Calculations with PBEsol in VASP are used to determine the biaxial strain in the (0001) plane at which ZnSe (R3m) reaches a band gap of 1.16 eV, allowing a deviation of 0.01 eV. Calculations are available only at 0, +0.5, +1 and +1.5 %, so the answer can be given only in terms of these settings.

A first calculation at +1.5 % gives a value of 1.11 eV. With the first run at one end of the range producing a value that was too low, only settings lying on one side were left to examine. Of these, +0.5 % came next, and the result was 1.22 eV.

From a straight line through the last two results, the target should be reached at about +1.05 %, and the run at the nearest available setting, +1 %, yields 1.16 eV. No further calculation is required, as this result already lies within the tolerance.